Pressure as a control parameter for the volume per atom of Be2C (antifluorite)

For Be2C (antifluorite), the pressure required to bring the volume per atom to 6.14 Å³, within 0.03 Å³, was established by a series of PET-OMAD-S calculations with UPET. The available settings are restricted to 0, 5, 10, 15 and 20 GPa.

The first calculation, performed at 0 GPa, yielded 6.69 Å³. The value obtained so far was too high. Since pressure lowers the volume per atom, the search moved to 10 GPa, which gave 6.39 Å³. The target is reached at about 18.3 GPa according to a straight line through the last two results. At 20 GPa, the closest available setting, 6.14 Å³ was found. This is within the tolerance, and the search was therefore ended.